Which of 12 yttrium vacancies had a defect formation energy of 6.8 eV, within 0.4 eV? To find out, we calculated the defect formation energy of one candidate at a time, using MACE-MPA-0+D3(BJ) in MACE. For each candidate, the maximum shift of a host atom was available from earlier calculations, and we gathered these values into the table below.

```
candidate  crystal structure                                     defect  max. shift of a host atom (Å)
Y2InN3                  Immm                Y vacancy, cell of 29 atoms                            0.2
Y2SiGeO7                  Cm                Y vacancy, cell of 32 atoms                            0.8
Y2O3                    R-3c                Y vacancy, cell of 29 atoms                            0.3
LaYAl2O6                 R32                Y vacancy, cell of 39 atoms                            0.3
Y2Sc2AlN5                R3m  Y vacancy (site 2 of 2), cell of 29 atoms                            0.2
YNbO4                   P2/c                Y vacancy, cell of 23 atoms                            0.8
YGaN2                  P-4m2                Y vacancy, cell of 31 atoms                            0.3
YTaO4                   P2/c                Y vacancy, cell of 23 atoms                            0.8
YN                  P6_3/mmc                Y vacancy, cell of 47 atoms                            0.3
YInO3                    R32                Y vacancy, cell of 29 atoms                            0.3
YAl3O6                    R3                Y vacancy, cell of 39 atoms                            0.2
Y2TaNbO8                  C2  Y vacancy (site 1 of 2), cell of 23 atoms                            0.8
```

We used a trend seen in earlier results for yttrium vacancies: those with a larger maximum shift of a host atom mostly had a higher defect formation energy. This guided which candidate we picked.

We began with the Y vacancy in YGaN2 and obtained a defect formation energy of 7.3 eV.

Too high. We moved to a crystal with a smaller maximum shift of a host atom and chose the Y vacancy in Y2Sc2AlN5, at 0.2 Å. Its result was 7.0 eV.

That was close enough, and we had found the crystal we were after.